The task is to find, among 13 crystals that contain gallium, a crystal whose shear modulus is 50.1 GPa, allowing a deviation of 3.0 GPa. We calculate the candidates one after another with PBE in VASP. Before we begin, it is helpful to see the formation energy of each candidate. The values in the table come from earlier calculations.

```
candidate	structure	formation energy (eV/atom)
LaLuGa2O6	P4/mmm	-2.4697
Ga2TlP3	I-4m2	-0.1786
AlGa2InSb4	Cm	-0.1403
AlGa3Sb4	P-43m	-0.1623
Al3Ga2InSb6	P31m	-0.1452
VGaO4	Cmmm	-1.9945
GaAlP2	P3m1	-0.5182
Al2Ga2SiO8	C2/m	-2.4680
Ga4Sb3As	P-43m	-0.1894
Ga3BiAs2	I-4m2	-0.1743
Ga5InP6	Cm	-0.3677
Ga5As2P3	R3m	-0.3827
GaIn3S6	R3	-0.4986
```

It helps to know a trend seen in earlier results for crystals that contain gallium: a higher formation energy usually comes with a lower shear modulus. We rely on this trend when picking candidates. Our starting candidate is Ga5As2P3, whose shear modulus is found to be 46.6 GPa. Because this is too low, the next run is for GaIn3S6, a crystal with a lower formation energy (-0.4986 eV/atom). It yields 22.4 GPa. The value for GaIn3S6 lies further from the target than before, so the formation energy cannot be the only consideration. We nevertheless continue with the search. We are below the target, so we look for a lower formation energy. The choice falls on VGaO4, with -1.9945 eV/atom, which gives 90.5 GPa. We are above the target, so we look for a higher formation energy. The choice falls on GaAlP2, with -0.5182 eV/atom, which gives 48.0 GPa. This crystal meets the target within the tolerance, which concludes the search.